Crystals that contain scandium screened by effective hole mass

With PBEsol in SIESTA, 16 crystals that contain scandium are calculated one at a time until an effective hole mass within 0.09 mₑ of 0.41 mₑ is found. The crystal structures had been relaxed beforehand with r2SCAN.

The table below lists the band gap of each candidate, taken from earlier calculations.

| candidate | band gap (eV) |
|---|---|
| Sc2AlGaN4 (I-4) | 2.682 |
| ScGaO3 (R3m) | 2.008 |
| Y2ScInN4 (Cm) | 0.844 |
| Sc3Al2InN6 (P1) | 1.334 |
| ScNbSi2O8 (I-4m2) | 2.791 |
| Sc2InN3 (P-3m1) | 0.730 |
| Sc2AlGaN4 (P3m1) | 2.693 |
| BaSc2ZrO6 (P4/mmm) | 1.260 |
| LuScO3 (R3m) | 2.852 |
| Sc2Al3InN6 (Cm) | 1.670 |
| YSc4GaN6 (Cm) | 0.355 |
| ScAl2Ga3N6 (P-4m2) | 2.378 |
| ScInO3 (R3m) | 2.128 |
| Sc4InN5 (I4/m) | 0.861 |
| Y2ScAlN4 (Cm) | 0.480 |
| ScIn3C3 (P6_3/mmc) | 0.490 |

Earlier work on crystals that contain scandium shows that a larger band gap is mostly found together with a larger effective hole mass, and this is used to direct the search. Candidate 1: ScAl2Ga3N6. Result: 0.79 mₑ. The result exceeds the target. The next candidate therefore has a smaller band gap: ScGaO3 (2.008 eV), which gives 0.64 mₑ. On a linear estimate the target corresponds to a band gap of about 1.441 eV. Among those left, Sc3Al2InN6 lies closest with 1.334 eV. Its result is 0.58 mₑ. Above target. Next: BaSc2ZrO6, smaller band gap (1.260 eV). Result: 0.92 mₑ. For BaSc2ZrO6 the value moved in the wrong direction. The band gap is thus not the only factor, and further candidates are calculated. Since the value lies above the target, Sc2InN3 is chosen for its smaller band gap of 0.730 eV. Its result is 0.41 mₑ. This crystal is therefore the one sought, and no further candidates are examined.